Calculations with rVV10 in the unnamed plane-wave code are used to find the pressure at which the volume per atom of NbN (rock salt) comes to 10.80 Å³, within 0.02 Å³. The choice of setting is confined to 0, 4, 8 and 12 GPa, as runs cannot be performed anywhere else.

A first run was made at 0 GPa, giving 11.09 Å³. It is known that pressure lowers the volume per atom. As the current value is too high, 8 GPa is chosen for the next run, and a value of 10.81 Å³ is obtained. This agrees with the target of 10.80 Å³ within the tolerance. The search is therefore completed, after two runs.